### On the longitudinal speed of sound of crystals that contain boron and the choice of a crystal with a set value

The question is which of 8 crystals that contain boron has a longitudinal speed of sound of 8.4 km/s, within 0.1 km/s. The longitudinal speed of sound is calculated with LDA in Quantum ESPRESSO 7.5, one candidate at a time.

For each candidate, the volume per atom had already been calculated. These values are as follows.

```
candidate,structure,volume per atom (Å³)
HfBN2Cl,I-4m2,13.027
BAs,zinc blende,13.375
B2PN,P-4m2,8.437
AlB3As2P2,R3m,14.362
LiBS2,P3m1,14.302
BSb,zinc blende,17.466
InB2N3,P3m1,8.463
Ga2BP3,P3m1,16.753
```

For crystals that contain boron, earlier calculations indicate that the longitudinal speed of sound is mostly lower where the volume per atom is larger. The search made use of this.

Starting with AlB3As2P2, the calculation gives a longitudinal speed of sound of 8.1 km/s. The value being too low, the search turns to LiBS2, which has a smaller volume per atom (14.302 Å³). Its calculated value is 6.5 km/s. The value for LiBS2 departs from the expected trend, and the volume per atom is therefore not all that counts. Since the value falls short of the target, the next candidate is HfBN2Cl, whose volume per atom is smaller at 13.027 Å³. Its result is 5.6 km/s. Against the general tendency, HfBN2Cl lies further from the target, indicating that other factors besides the volume per atom play a part. As the value is below the target, InB2N3 is chosen next for its smaller volume per atom of 8.463 Å³, and it gives 8.4 km/s. Its result meets the target of 8.4 km/s within the tolerance, which identifies it as the crystal sought.